# Target volume per atom of Y2Sc2In3N7 (Imm2): search over share of In replaced by Ga

Sought: the share of In replaced by Ga that gives Y2Sc2In3N7 (Imm2) a volume per atom of 12.897 Å³, within 0.070 Å³. All runs were made with r2SCAN in the unnamed code. No settings other than 0, 33.3, 66.7 and 100 % were considered in the calculations.

First, a run at 66.7 % is performed, giving 12.002 Å³. As the value is too low and a single run gives no direction, a further run at 33.3 % is required. It gives 12.484 Å³.

By a linear estimate from the last two runs, the target lies at about 5 %. The run is made at the nearest available setting, 0 %, and gives 12.887 Å³. The target 12.897 Å³ is thereby reached within the tolerance, and no further runs were made.